### Matching a target lattice parameter a of ScGeSbTe4 (R3m) through adjustment of the share of Te replaced by Se

Calculations with rev-vdW-DF2 in VASP are used to find the share of Te replaced by Se at which the lattice parameter a of ScGeSbTe4 (R3m) matches 7.0425 Å, with a tolerance of 0.0400 Å. Runs were possible at 0, 25, 62.5, 75 and 100 % only, and the discussion below is confined to these settings.

As a starting point, the calculation at 75 % gives 6.8685 Å. As the value falls short of the target and the direction of change is not yet known, a second run is carried out at 62.5 %. It gives 6.9054 Å. Linear estimation from the two latest runs suggests a setting of about 16 %. The nearest available choice, 25 %, is calculated next and yields 7.1278 Å. Although the target of 7.0425 Å falls between the results obtained for 25 % and 62.5 %, which are neighbouring settings, neither result lies within the tolerance. Of the two, 25 % comes closest, giving 7.1278 Å. A straight line drawn between the two results would meet the target at roughly 39 %.